## Selecting from crystals that contain cobalt by elastic constant C33

Here we search 11 crystals that contain cobalt for an elastic constant C33 of 372.1 GPa within 10.0 GPa. We run MACE-MPA-0 calculations in MACE 0.3.16, one candidate after the other. Earlier calculations provide the volume per atom for all candidates, listed here.

| candidate | structure | volume per atom (Å³) |
|---|---|---|
| Co3Ni2Ru | P3m1 | 11.53 |
| CoCu2Ag | P6/mmm | 16.63 |
| Al3Co3Ni2 | P4mm | 11.95 |
| TiCo6Mo | P-6m2 | 11.65 |
| Co3Ir2Ru | P3m1 | 12.91 |
| Co2Te3 | R-3 | 20.95 |
| MnCo5Pd2 | I4/mmm | 12.45 |
| Co2NiPd | R-3m | 12.28 |
| CdCo6Ge6 | P6/mmm | 13.43 |
| Co2Ag3 | R-3m | 15.33 |
| Co2Ni2Cu | R-3m | 11.10 |

Earlier results for crystals that contain cobalt show that those with a larger volume per atom mostly have a lower elastic constant C33. We use this to guide the choice. The first candidate is CoCu2Ag, and its elastic constant C33 comes out as 134.4 GPa. That is too low, so we turn to a crystal with a smaller volume per atom: Co2Ni2Cu, with 11.10 Å³. It gives 377.0 GPa. This result agrees with 372.1 GPa within the tolerance, and the search ends with this crystal after two runs.